## Determination of the biaxial strain in the (100) plane that sets the density of CdSn2Pb3Te6 (Amm2)

At which biaxial strain in the (100) plane does the density of CdSn2Pb3Te6 (Amm2) come to 7.280 g/cm³, to within 0.020 g/cm³? Calculations with MACE-MPA-0 in MACE are used to find out. Permitted settings for the runs: -3, -2, -1 and 0 %.

Run 1 at 0 % gives 7.157 g/cm³.

The last value is too low. Because stretching a crystal usually lowers its density, the search moves to −2 %. The result there is 7.407 g/cm³.

The linear estimate is −1.0 %. The next run is therefore at −1 %, and it gives 7.279 g/cm³.

This is within the tolerance, and the search ends.

A complete list of the runs, in order of execution, follows.

| strain (%) | density (g/cm³) |
|---|---|
| 0 | 7.157 |
| −2 | 7.407 |
| −1 | 7.279 |